Which of 13 crystals of space group Imm2 has an effective hole mass of 1.48 mₑ, within 0.08 mₑ? The effective hole mass is calculated with PBEsol in VASP 6.6.1, one candidate at a time. The minimum direct gap of every candidate is known from previous calculations. Here they are.

| candidate | minimum direct gap (eV) |
|---|---|
| Sc2Al2GaSb5 | 0.703 |
| LaSc3S6 | 0.921 |
| Cd7Se6S | 0.506 |
| TaNbAl2O8 | 2.262 |
| AlGa2SbP2 | 0.686 |
| MgZrAl2O6 | 3.578 |
| Mg2Zn2CdTe5 | 1.359 |
| Si2SnPbO8 | 1.222 |
| Sc2AlN3 | 2.457 |
| LaScAl2O6 | 3.699 |
| As3N5 | 1.507 |
| Al3As2P | 1.458 |
| Zn2SiH2O5 | 3.353 |

The choice of candidates draws on a trend seen in crystals of space group Imm2. There, a larger minimum direct gap mostly goes with a larger effective hole mass.

1. First up is Al3As2P, with a result of 0.27 mₑ.
2. The result is too low. The next pick is Zn2SiH2O5, with a larger minimum direct gap of 3.353 eV. It returns 2.57 mₑ.
3. By a linear estimate, the target sits at a minimum direct gap of about 2.455 eV. The best match left is Sc2AlN3, whose minimum direct gap is 2.457 eV. The calculation gives 2.06 mₑ.
4. A linear estimate from the last two results points to a minimum direct gap near 1.438 eV. The closest remaining candidate is As3N5, with 1.507 eV. Its result is 1.41 mₑ.

That makes this crystal the answer. It took four runs to find it.